## Finding the biaxial strain in the (100) plane that gives MgZn4O5 (I-4m2) a target volume per atom

Calculations with PBE in VASP 6.6.1 are used to find at which biaxial strain in the (100) plane the volume per atom of MgZn4O5 (I-4m2) comes to 11.76 Å³, within 0.03 Å³. Calculations can be done at -4.5, -3, -1.5 and 0 % only.

We start at 0 %. The result is 12.35 Å³. The value so far is too high. Since stretching a crystal usually gives it more volume, the next setting is -3 %. It gives 11.95 Å³. A straight line through the last two runs reaches the target at about -4.4 %. The nearest available setting is -4.5 %. It gives 11.76 Å³. This value is within the tolerance of the target. The search took three runs in total.